The aim is to find the biaxial strain in the (001) plane at which CdCu2GeSe4 (I-42m) has a volume per atom of 21.76 Å³ within 0.03 Å³, using LDA calculations in CP2K 2026.2. Runs are available only at -3.6, -2.4, -1.2 and 0 %.

A first calculation at 0 % yields 22.16 Å³. The result so far is too high. Since stretching a crystal usually gives it more volume, the next run uses -1.2 %, which gives 21.98 Å³.

From the last two runs, a straight line places the target at roughly -2.7 %, so the nearest available setting, -2.4 %, is run next and gives 21.78 Å³. The value falls inside the tolerance, and the search ends here.